Finding the pressure that gives Al2In2SbN3 (P3m1) a wanted mean nearest-neighbour distance

We want the mean nearest-neighbour distance of Al2In2SbN3 (P3m1) to be 2.0626 Å, within 0.0005 Å, and vary the pressure to get there. The calculations use LDA in CP2K 2026.2. The available settings are 0, 0.5, 1 and 2 GPa. Runs at other values are not possible.

Run 1 is at 0 GPa. It gives 2.0636 Å.
So far the result is too high. From physics we know that pressure usually brings the atoms closer together. Following that, the next run is at 1 GPa, which gives 2.0587 Å.
The runs at 0 GPa and 1 GPa lie on either side of the target. We choose 0.5 GPa between them and obtain 2.0613 Å.
Result: no setting found. Between 0 GPa and 0.5 GPa there is no further setting to try, and the target 2.0626 Å lies between their results without either being within the tolerance. Closest: 0 GPa, 2.0636 Å. Estimated crossing by a straight line: about 0.22 GPa.